# Setting the lattice parameter c of ZrS3 (P2_1/m) through the share of S replaced by Te

Here is the question. At which share of S replaced by Te does the lattice parameter c of ZrS3 (P2_1/m) reach 10.106 Å, within 0.009 Å? We answer it with r2SCAN+D3(BJ) calculations in VASP 6.6.1. Nothing between the listed points is computed. The available settings are 0, 33.3, 66.7, 83.3 and 100 %.

The first run is at 66.7 %. It gives 10.078 Å. This falls short. One run cannot show the direction, so we check 100 %. It gives 10.214 Å. The target lies between the results at 66.7 % and 100 %. So we try 83.3 %, which is in between. It gives 10.100 Å. This is close enough to 10.106 Å. We are done, after three runs. For exactly 10.106 Å, interpolation between the runs points to about 84.2 %.